**A crystal with a chosen density from among crystals of two elements**

Using MACE with MACE-MPA-0, we calculate the density of 12 crystals of two elements, one at a time, until one reaches 9.08 g/cm³ within 0.20 g/cm³.

Each candidate's mean atomic mass is already available, as shown below.

| candidate | structure | mean atomic mass (u) |
|---|---|---|
| Nb2Se5 | I4/mmm | 82.95 |
| Ga3Os | P4_2/mnm | 99.85 |
| Fe3O4 | Fd-3m | 33.08 |
| HfGa | WC type | 124.11 |
| AlCo2 | cubic Laves | 48.28 |
| WO3 | P4/nmm | 57.96 |
| Mn3Al4 | Immm | 38.96 |
| VCr3 | Fm-3m | 51.73 |
| NiSi2 | fluorite | 38.29 |
| Al3Cu | C2/m | 36.12 |
| Ti2In | P6_3/mmc | 70.18 |
| Cu3Ge | I4/mmm | 65.82 |

We are guided by a trend from earlier results for crystals of two elements: a higher mean atomic mass mostly comes with a higher density.

The first result, for AlCo2, is 6.67 g/cm³.

The value is too low, and Nb2Se5, having a higher mean atomic mass of 82.95 u, is therefore examined. It gives 3.40 g/cm³.

For Nb2Se5, the value went the wrong way despite its mean atomic mass, which shows that other factors matter too. The search goes on. Since the value falls short, we try HfGa, whose mean atomic mass is higher at 124.11 u. It gives 10.50 g/cm³.

To bring the value down, the search moves to a lower mean atomic mass and takes Ga3Os (99.85 u), which gives 9.12 g/cm³.

This crystal is the one we were looking for, and the search ends here after four runs.